Calculations with MACE-MPA-0+D3(BJ) in MACE 0.3.16 were used to find the strain along [010] under uniaxial stress at which TaNb2P3 (Cm) has a volume per atom of 14.90 Å³, within 0.01 Å³. Runs can only be carried out at the following settings: -4.5, -3, -1.5 and 0 %.

The first run, at 0 %, gave 15.06 Å³.

It is known that stretching a crystal usually gives it more volume. With the current value too high, the search was therefore moved to -1.5 %, where 14.98 Å³ was found.

By a linear estimate through the last two runs, about -3.0 % would be needed. At -3 %, the nearest setting available, 14.90 Å³ was obtained.

This agrees with the target of 14.90 Å³ within the tolerance. In total, three runs were made.